The question addressed here is at which biaxial strain in the (010) plane the mean nearest-neighbour distance of NiCu2Pt (C2/m) reaches 2.58 Å, within 0.01 Å. It is answered by PBE calculations in Quantum ESPRESSO. Runs can be performed at -1.5, 0, +1.5 and +3 % and at no other settings.

The search begins at 0 %, where the value is 2.56 Å. The current value is too low. It is known that stretching a crystal usually moves its atoms apart. The search therefore moves to +3 %, which yields 2.60 Å. A straight line through the last two runs reaches the target at about +1.5 %. The nearest available setting, +1.5 %, gives 2.58 Å. Since this is within the tolerance, the search terminates here, having required three runs.